# Finding the strain along [010] under uniaxial stress that gives TiO2 (Pbcn) the wanted volume per atom

For TiO2 (Pbcn) I looked for the strain along [010] under uniaxial stress that gives a volume per atom of 10.24 Å³, accepting a deviation of up to 0.01 Å³. The calculations were done with PBEsol in VASP. I can run the calculation at -1, 0, +1 and +2 % and at no other setting.

A first calculation at 0 % yields 10.17 Å³. The value so far is too low. Since stretching a crystal usually gives it more volume, I moved to +1 %, which gave 10.20 Å³.

A straight line through the last two runs reaches the target at about +2.3 %. The nearest available setting is +2 %, which gives 10.24 Å³. That meets the target within tolerance. I ended the search after three runs.

Below is a summary of each run mentioned so far, kept in the order they were made.

| strain (%) | volume per atom (Å³) |
|---|---|
| 0 | 10.17 |
| 1 | 10.20 |
| 2 | 10.24 |